# The strain along [11-20] under uniaxial stress that brings NbWTe2S2 (P3m1) to a chosen uniaxial stress

The uniaxial stress of NbWTe2S2 (P3m1) should come to -4.13 GPa, within 0.40 GPa. The question is which strain along [11-20] under uniaxial stress achieves this, and PBE+D3(BJ) calculations in GPAW settle it. Runs were possible at a fixed set of values, namely -3, -1.5, +1.5 and +3 %.

The first run, at +3 %, gives 3.87 GPa. The result is too high. Basic physics says that more stretching needs more tensile stress. This makes +1.5 % the sensible next setting. It returns 1.98 GPa. A straight line through the last two runs reaches the target at about -3.3 %. The nearest available setting is -3 %, which gives -3.87 GPa. This meets the target closely enough, and the search ends.